# Ti3Ir (Pm-3n): setting the mean nearest-neighbour distance by biaxial strain in the (111) plane

At which biaxial strain in the (111) plane does the mean nearest-neighbour distance of Ti3Ir (Pm-3n) reach 2.575 Å, within 0.002 Å? We answer this with r2SCAN calculations in VASP 6.6.1. Runs are only possible at the settings -3, -2, -1 and 0 %.

The first run, at -3 %, gives 2.539 Å. The value so far is too low. Since stretching a crystal usually moves its atoms apart, the next setting is -1 %, which gives 2.562 Å. A linear estimate from the last two points puts the target near +0.1 %. We run at 0 %, the closest setting, and get 2.574 Å. This is within the tolerance, so the search ends.

The table below lists all runs described above, in the order in which they were made.

| strain (%) | mean nearest-neighbour distance (Å) |
|---|---|
| -3 | 2.539 |
| -1 | 2.562 |
| 0 | 2.574 |